The question addressed was which of 11 crystals of space group P-3m1 would have a minimum direct gap of 0.888 eV with a tolerance of 0.200 eV. Calculations with G0W0@PBE in VASP 6.6.1 were performed on one candidate at a time. Structural relaxation had been carried out separately, with r2SCAN, prior to these calculations. The mean atomic mass of each candidate was already known and is listed in the following table.

```
candidate  mean atomic mass (u)
Y2O3                       45.2
SrCd2As2                   92.5
YAl5N6                     25.7
MgBe2N2                    14.1
Hf2TiO6                    55.6
ZrHf2O6                    60.5
CaBe2As2                   41.6
YScAl2O6                   28.4
YGa5N6                     43.5
Nb2SnO6                    44.5
Mg2ZnO3                    27.0
```

Earlier work on crystals of space group P-3m1 had shown a general tendency for a higher mean atomic mass to accompany a smaller minimum direct gap, and the search followed this tendency.

Mg2ZnO3 was calculated first, and its minimum direct gap was found to be 5.322 eV.

Being too high, the result led to the choice of SrCd2As2, a crystal with a higher mean atomic mass of 92.5 u, which yielded 0.613 eV.

As the value fell short of the target, the next candidate was ZrHf2O6, whose mean atomic mass was lower at 60.5 u. The result was 5.142 eV.

The search, which comprised three runs in total, did not produce the wanted crystal. Its guiding rule and the results obtained up to that point required a mean atomic mass from 60.5 u to 92.5 u, and no remaining candidate met this condition. The nearest result, 0.613 eV, belonged to SrCd2As2.